Pressure required for a chosen mean nearest-neighbour distance in HfC (zinc blende)

We looked for the pressure that brings the mean nearest-neighbour distance of HfC (zinc blende) to 2.1475 Å (tolerance 0.0020 Å), calculating with PBEsol in Quantum ESPRESSO 7.5. Only 0, 4, 8 and 12 GPa can be used as settings for the runs.

The run at 0 GPa comes out at 2.1629 Å. The current value is too high. As pressure usually brings the atoms closer together, 4 GPa is the sensible next step, and it gives 2.1462 Å. That falls within the tolerance, which ends the search after two runs.